The target is a minimum direct gap of 3.583 eV, with a tolerance of 0.100 eV. There are 13 crystals of space group Cm to choose from. We calculate them one at a time, with rSCAN in GPAW. Keep in mind how the structures were prepared. They were relaxed earlier with PBEsol.

Here are the candidates with their mean atomic mass. These values are known in advance.

```
candidate   mean atomic mass (u)
AlGa5P6                       47
Si3Ge2                        46
Al4GaP5                       33
Ga3InAs4                      78
La4LuYO9                      64
Ga6SbAs5                      76
Ge4TeSeS2                     70
LuGa2InO6                     53
AlGaIn2O6                     42
Ba3HfAl2O8                    55
AlGaInSb3                     96
AlGaIn2Se6                    80
Ga4SbAs2P                     73
```

Earlier work on crystals of space group Cm gives us a hint. If the mean atomic mass is higher, the minimum direct gap is mostly smaller. We follow this hint when choosing.

We start with AlGaInSb3. The calculation gives 0.746 eV.

The target is higher than this. We move to a crystal with a lower mean atomic mass. That is Ba3HfAl2O8, at 55 u. The result is 3.556 eV.

This crystal fits. The search is over.